### Locating a crystal with a chosen volume per atom among crystals that contain barium

We searched 10 crystals that contain barium for a volume per atom of 21.159 Å³ (within 0.300 Å³). The volume per atom of each candidate was computed in turn with AM05 in ABINIT.

The mean atomic mass is already known for every candidate and is listed below.

```
candidate                  mean atomic mass (u)
BaNaF3 (cubic perovskite)                    43
BaSrZrTiO6 (F-43m)                           46
BaAgF3 (cubic perovskite)                    60
BaLiF3 (cubic perovskite)                    40
Ba2ZrTiO6 (Fm-3m)                            51
BaO (rock salt)                              77
KBaF3 (cubic perovskite)                     47
BaTiO3 (Amm2)                                47
BaSrO2 (P4/mmm)                              64
Ba2ZrSnO6 (Fm-3m)                            58
```

We are guided by earlier results for crystals that contain barium, in which a higher mean atomic mass mostly came with a larger volume per atom.

We begin with BaNaF3, whose volume per atom comes out at 15.136 Å³. To bring the result up, we pick a crystal with a higher mean atomic mass, namely BaSrO2 (64 u), and obtain 19.208 Å³. A linear estimate from the two latest results points to a mean atomic mass around 74 u, and BaO (77 u) is the nearest candidate still left. It gives 21.145 Å³. The result falls within the tolerance, so this is the crystal the search was after.